This section shows how the biaxial strain in the (001) plane needed for a density of 5.789 g/cm³ in Ga2O3 (C2/m) can be found by calculation. We accept a deviation of 0.020 g/cm³ and use PBE in VASP 6.6.1. The available settings are limited to -1.5, 0, +1.5 and +3 %, and the answer must be sought among these.

To begin with, we try 0 %, and the result is 5.657 g/cm³. The value so far is too low. We know that stretching a crystal usually lowers its density, so the next setting to try is -1.5 %. It gives 5.777 g/cm³. With this result the target is met within the tolerance. In total the search required two runs.